Of 9 crystals that contain iron, one is sought whose transverse speed of sound is 2.824 km/s, within 0.020 km/s. Runs use MEAM in LAMMPS, one candidate after another. From earlier calculations, the candidates have the following values of volume per atom.

| candidate | structure | volume per atom (Å³) |
|---|---|---|
| Fe2CoNi | P-6m2 | 11.44 |
| Fe2Co7Ni | P3m1 | 11.18 |
| CrFeNi2 | P4mm | 11.47 |
| MnFe2Co | Imma | 11.61 |
| MnFe3Ni12 | P4/mmm | 11.24 |
| Fe2CoNi | P2/m | 11.43 |
| MnFeCo3Ni3 | P-4m2 | 11.26 |
| FePd3 | Pmmn | 14.25 |
| MnFe2Co | P4mm | 11.64 |

Among crystals that contain iron, a larger volume per atom has mostly gone with a lower transverse speed of sound in earlier results. The search uses this as a guide, within crystals that contain iron.

MnFe2Co (Imma) is calculated first and gives 2.963 km/s. Above the target, so the search moves to a larger volume per atom. MnFe2Co (P4mm), with 11.64 Å³, gives 2.829 km/s. The answer is MnFe2Co (P4mm), at 2.829 km/s. Two runs were needed.